### Finding the pressure that gives PbTiO3 (cubic perovskite) a chosen minimum direct gap

In this part I wanted to find out at which pressure the minimum direct gap of PbTiO3 (cubic perovskite) reaches 1.53 eV, within 0.01 eV. To answer this I ran calculations with PBEsol in Quantum ESPRESSO. The settings available to me were 0, 4, 8 and 12 GPa, and no others.

I started at 0 GPa and got 1.59 eV.

The starting setting was already at the limit of the range, and the value was too high, so only one direction was left to search. The run with 8 GPa gave 1.52 eV.

That is close enough to the target of 1.53 eV, and the search ended after two runs.

From an interpolation between the runs, 1.53 eV itself would be reached at about 6.86 GPa.